### Finding the biaxial strain in the (0001) plane that gives MgCdSn2O6 (R3) a desired effective hole mass

At which biaxial strain in the (0001) plane does the effective hole mass of MgCdSn2O6 (R3) come to 2.078 mₑ, within 0.010 mₑ? We settle this by calculations with PBE in SIESTA. The crystal structures had been relaxed beforehand with PBEsol. Calculations are available only at the following settings: -2, -1, 0 and +1 %.

A first calculation at 0 % yields 2.226 mₑ. Since the result is too high and one point says nothing about the trend, we add a run at -1 %. It gives 2.120 mₑ. The last step went the right way but not far enough, so we go on to -2 %, which gives 2.051 mₑ. Neither -2 % nor -1 % gives a result within the tolerance, although the target of 2.078 mₑ lies between their results. Since they are neighbouring settings, there is nothing left to try. We report -2 % as the closest, with 2.051 mₑ, and note that a straight line between the two results reaches the target near -1.6 %.